Search for the biaxial strain in its plane that gives CrAsSe4 (single layer) the wanted film height

The aim is to find the biaxial strain in its plane at which CrAsSe4 (single layer) has a film height of 3.000 Å (within 0.007 Å), using PBEsol calculations carried out with VASP. At -3, -1.5, 0, +1.5 and +3 %, and at no other setting, runs could be performed.

The first run, at 0 %, gives 2.966 Å. One value that is too low does not indicate how the setting should change, so -3 % is tried next and gives 3.042 Å. The linear estimate based on the last two runs is about -1.3 %. Running at the nearest available setting, -1.5 %, yields 3.002 Å. The result meets the target of 3.000 Å within the tolerance, which ends the search.